The question is which of 15 crystals of space group P-6m2 has a mean nearest-neighbour distance of 2.1591 Å, within 0.0300 Å. The mean nearest-neighbour distance is calculated for one candidate at a time with PBEsol in VASP 6.6.1.

The candidates are listed below with their mean atomic mass, which is known beforehand.

```
candidate,mean atomic mass (u)
KMgScH6,12.7
Mg2MoN2Cl,34.7
ZrTi,69.5
Mn2FeCoGe2,61.7
Fe7Ni,56.2
BiSbSe4,107.8
BaLu2Ti,133.8
TiW2N3,76.3
Pd4SiGe,87.7
ScTi6W,64.5
BaSrGe2S6,56.3
CaNi4Si2Pb,67.3
Co2NiRu,69.4
In2AgSn2Sb,116.1
Na2Be2SbAs,43.4
```

Earlier results for crystals of space group P-6m2 show that those with a higher mean atomic mass mostly have a larger mean nearest-neighbour distance. This guides the choice of the next candidate.

For Mn2FeCoGe2, the first candidate, the calculation gives 2.3705 Å. The result exceeds the target. The next candidate is therefore Na2Be2SbAs, whose mean atomic mass is lower at 43.4 u. Its result is 2.5912 Å. Contrary to expectation, the calculation for Na2Be2SbAs moves the result away from the target. The mean atomic mass is therefore not decisive by itself. The search is continued. Being above the target, the result points to a crystal with a lower mean atomic mass. For KMgScH6, with 12.7 u, the calculation gives 2.1006 Å. Too low a result calls for a higher mean atomic mass. The candidate Mg2MoN2Cl, at 34.7 u, gives 2.1672 Å. Since this crystal matches the target of 2.1591 Å, the search concludes with it.